We screened 17 sheets that contain sulfur for an electron affinity of 5.0 eV, within 0.1 eV, by calculating one candidate at a time with LDA in GPAW 26.7.0. The calculations were carried out on structures relaxed with PBE+D3(BJ).

Values of the band gap from earlier calculations were available for all candidates and are given below.

```
candidate                     form  band gap (eV)
HfTiS4                    2 layers            0.2
GaS                       4 layers            1.6
HfS3                      2 layers            0.9
ZrHf2TiS8             single layer            0.5
Sb2SeSI2                  2 layers            1.3
Bi2S3          parallel, S over Bi            0.7
Zr3HfS8               single layer            1.0
Sb2S3                     2 layers            0.4
P2S3                      2 layers            1.8
BiSbS3       turned 180°, S over S            0.7
SbAsTe2S              single layer            0.8
PtS2            parallel, S over S            1.2
ZrHfSe3S              single layer            0.4
ZrS2                      2 layers            0.8
Pt3Se4S2                  2 layers            0.3
Li3AlGa2S6            single layer            2.6
Zr2Hf2Se3S5               2 layers            0.4
```

The selection relied on a trend observed earlier for sheets that contain sulfur: where the band gap was larger, the electron affinity was mostly smaller.

The search started with HfS3 and obtained 5.2 eV. The value lay above the target, and the search moved to a larger band gap. The candidate Zr3HfS8, with a band gap of 1.0 eV, gave 5.6 eV. The calculation for Zr3HfS8 departed from the rule of thumb and moved the result away from the target, showing that more than the band gap mattered. We continued the search. To lower the result, we selected P2S3, whose band gap of 1.8 eV was larger, and obtained 3.9 eV. A linear estimate based on the last two results gave a band gap of about 1.3 eV. The candidate Sb2SeSI2, with 1.3 eV, was closest and resulted in 4.6 eV. To raise the result, we selected PtS2, whose band gap of 1.2 eV was smaller, and obtained 5.0 eV. With 5.0 eV, PtS2 satisfied the target, and the search ended after five runs.